Selecting from crystals that contain magnesium by Fermi velocity

Target: a Fermi velocity of 5.6 ×10⁵ m/s ± 0.3 ×10⁵ m/s, sought among 10 crystals that contain magnesium. Each candidate is a separate r2SCAN calculation in GPAW 26.7.0. Geometry relaxation was done separately with PBE, and the resulting structures were used as they stood. The candidates and their previously known mean atomic mass are listed here.

```
candidate	structure	mean atomic mass (u)
MgZnTe2	R-3m	86.22
Mg3Al	Cu3Au type	24.97
MgAl	R-3m	25.64
Mg2PdPt	Heusler	87.53
Mg2ZnPd	Heusler	55.10
MgSiSb2	R-3m	73.98
MgSiP2	R-3m	28.58
Mg3Sn	Cu3Au type	47.91
MgInNi2	Heusler	64.13
MgZr3	Cu3Au type	74.49
```

Earlier results for crystals that contain magnesium show that those with a higher mean atomic mass mostly have a lower Fermi velocity, and this guided the choice of candidates. First candidate: MgZr3, 2.1 ×10⁵ m/s. As the result falls short of the target, the next candidate has a lower mean atomic mass. Mg3Sn (47.91 u) yields 9.8 ×10⁵ m/s. Taking the last two results as points on a straight line places the target at a mean atomic mass near 62.41 u. With 64.13 u, MgInNi2 is the nearest remaining candidate. It gives 5.7 ×10⁵ m/s. The search ends with this crystal, whose result is within the tolerance.